Which biaxial strain in the (0001) plane gives In5Sn (R32) the wanted strain normal to the plane

I looked for the biaxial strain in the (0001) plane at which the strain normal to the plane of In5Sn (R32) comes to 1.06 %, within 0.30 %, using PBEsol in VASP. Settings other than -2, -1, +1 and +2 % cannot be run.

I started at +1 %, which gives -1.25 %. The value so far is too low. Since a crystal that is stretched in a plane usually gets thinner across it, the next run was -2 %, which gave 4.47 %. From a straight line through the last two points, the target falls at about -0.2 %. At -1 %, the nearest setting, the result is 1.21 %. This lies within the tolerance of the target, which ends the search.